For ScAl3N4 (Cm), we search for the biaxial strain in the (100) plane that gives a density of 3.253 g/cm³ within 0.007 g/cm³. The calculations use PET-OMat-S in UPET 0.3.1. Calculations are possible at -1, 0, +1 and +2 % and at no intermediate or further settings.

The first run, at 0 %, gives 3.267 g/cm³.

So far the result is too high, and stretching a crystal usually lowers its density. The search therefore continues with +1 % and obtains 3.233 g/cm³.

The search ends without a match. Between 0 % and +1 % the results pass 3.253 g/cm³, but neither is close enough. The best of them is 0 %, which gives 3.267 g/cm³. Interpolating linearly between the two results gives roughly +0.4 % for the target.